**Screening crystals of space group R3m by elastic constant C13**

Among 10 crystals of space group R3m, we look for one with an elastic constant C13 of 38 GPa, to within 5 GPa. Candidates are calculated one after another with PET-OMat-S in UPET.

The volume per atom of every candidate is already known from earlier calculations. The table lists these values.

```
candidate,volume per atom (Å³)
Ga4Sb2PN,22.78
GaAlP2,20.87
Ga8SbAs2P5,22.63
InB4PN4,8.68
Ga4InSb3As2,28.70
ZrHf4CN4,11.95
Si6SnC,19.01
Zr2Co2BiSb,19.51
YAlN2,14.47
Zn2AuPtGe2,18.78
```

Earlier results hold a useful trend for crystals of space group R3m. Their elastic constants C13 mostly fall as their volumes per atom rise, so a larger volume per atom points to a lower elastic constant C13, and this guides the choice.

The first candidate is Zn2AuPtGe2, with an elastic constant C13 of 80 GPa. The result is too high. With a larger volume per atom of 22.78 Å³, Ga4Sb2PN is next and gives 39 GPa. Its value matches the target of 38 GPa within the tolerance, so this is the crystal we were looking for.